# Finding the pressure that gives VNi3 (I4/mmm) a target mean nearest-neighbour distance

For VNi3 (I4/mmm), we search for the pressure that gives a mean nearest-neighbour distance of 2.4647 Å within 0.0030 Å, using PBE in VASP 6.6.1. The data set contains runs at 0, 4, 8 and 16 GPa only.

We start at 0 GPa and obtain 2.4949 Å. The current value is too high, and pressure usually brings the atoms closer together. The search therefore continues with 8 GPa, where it finds 2.4663 Å. With this result inside the tolerance, the search is complete.